Calculations with PBEsol in VASP, made for one candidate at a time, are to find which of 14 crystals of space group Pmmn has a Young's modulus of 42.1 GPa, within 10.0 GPa.

From earlier calculations, the volumes per atom of the candidates are as follows.

```
candidate  volume per atom (Å³)
ScInN2                    11.89
NaTa3O8                   14.28
CuAg                      14.19
AlAg                      16.09
Pb2SeS                    27.08
CuIr                      13.05
MgCdO2                    11.28
Ru3Sb                     14.81
PtRu5                     13.58
AlNi                      11.88
CoCu                      10.84
ScAlN2                     9.82
Na4SeS                    24.25
InPtSn                    21.88
```

Previous results for crystals of space group Pmmn show volume per atom and Young's modulus mostly moving in opposite directions, those with a larger volume per atom having a lower Young's modulus. This guides the selection. The first candidate is CuAg, whose Young's modulus comes out as 96.7 GPa. Too high a result calls for a larger volume per atom. The choice falls on AlAg, whose volume per atom is 16.09 Å³, and it gives 111.0 GPa. With AlAg, the value moved away from the target instead of toward it. Evidently the volume per atom is not the only factor, and the search goes on. Since the value is too high, InPtSn is chosen next for its larger volume per atom of 21.88 Å³. It yields 93.2 GPa. This is too high, so a crystal with a larger volume per atom comes next: Na4SeS, with a volume per atom of 24.25 Å³. It gives 41.9 GPa. It is thus the crystal that was looked for.